## Searching indium-doped crystals that contain magnesium for a chosen change in volume per atom

We have 9 indium-doped crystals that contain magnesium and want one with a change in volume per atom of −0.4 %, within 0.1 %. The change in volume per atom is calculated for one candidate at a time, with PET-OMAD-S using UPET 0.3.1.

The following table shows the distance to the site's neighbours of the candidates, as found in earlier calculations.

```
candidate,crystal structure,defect,mean distance to neighbours (Å)
MgSc6CdC2,Fm-3m,"In-doped, cell of 40 atoms",3.162
La2Mg17,P6_3/mmc,"In-doped, cell of 38 atoms",3.223
MgAl2,I4_1/amd,"In-doped, +1.5% biaxial strain in the (001) plane, cell of 24 atoms",2.841
Mg2Si,antifluorite,"In-doped, cell of 24 atoms",2.749
Mg2Cd3Ag3,P-6m2,"In-doped, cell of 24 atoms",2.986
Mg16ScAl12,I-43m,"In-doped, cell of 29 atoms",3.257
MgZnSe2,R-3m,"In-doped, cell of 28 atoms",2.746
Mg3Zn2O5,I4/mmm,"In-doped, cell of 50 atoms",2.173
MgMoN2,P6_3/mmc,"In-doped, cell of 32 atoms",2.215
```

In earlier results for indium-doped crystals that contain magnesium, the distance to the site's neighbours and the change in volume per atom have mostly moved in opposite directions, so that a larger distance to the site's neighbours usually means a smaller change in volume per atom. We follow this pattern when choosing the next candidate. We begin with In-doped Mg3Zn2O5. Its change in volume per atom comes out as 2.1 %. Too high. In-doped MgSc6CdC2, with a larger distance to the site's neighbours of 3.162 Å, comes next. It yields −0.4 %. This crystal therefore meets the target, and the search stops after two runs.